Selecting from crystals of space group I4/mmm by density

The aim is to find, among 11 crystals of space group I4/mmm, a crystal whose density is 14.0 g/cm³ within 0.4 g/cm³. Each candidate is calculated in turn with LDA in GPAW. The table gives the mean atomic mass, already known, for every candidate.

```
candidate  mean atomic mass (u)
AlSe                         53
SrAl2Ag2                     71
Al2Ni                        38
InSe                         97
VAl3                         33
TiAl2                        34
CeCu2Ge2                     82
LaAl4                        49
GaSe                         74
Hf2Hg                       186
YOs2Si2                     105
```

Among crystals of space group I4/mmm, a higher mean atomic mass mostly goes with a higher density, according to earlier results. The choice of candidate follows this. First up is AlSe, with a result of 4.6 g/cm³. That lies below the target. Choosing a higher mean atomic mass leads to Hf2Hg, at 186 u, which gives 15.1 g/cm³. The result is too high. Next is YOs2Si2, whose mean atomic mass is lower at 105 u, and it gives 10.9 g/cm³. After three runs, the search ends without a match. The results and the search rule point to a mean atomic mass between 105 u and 186 u, and none of the remaining untried candidates lies in that range. The closest was Hf2Hg, with 15.1 g/cm³.